Finding the biaxial strain in the plane normal to [001] at which Al2O3 (corundum) reaches a target volume per atom

For Al2O3 (corundum), we look for the biaxial strain in the plane normal to [001] that gives a volume per atom of 8.41 Å³ within 0.01 Å³. Each run is a calculation with LDA in the unnamed plane-wave code. Calculations can be carried out only at the following settings: 0, +0.75, +1.5 and +2.25 %.

Starting at +1.5 %, the value comes out as 8.51 Å³. The value obtained so far is too high. Since stretching a crystal usually gives it more volume, the next run uses +0.75 %, which gives 8.42 Å³. This meets the target: at +0.75 %, the value is 8.42 Å³.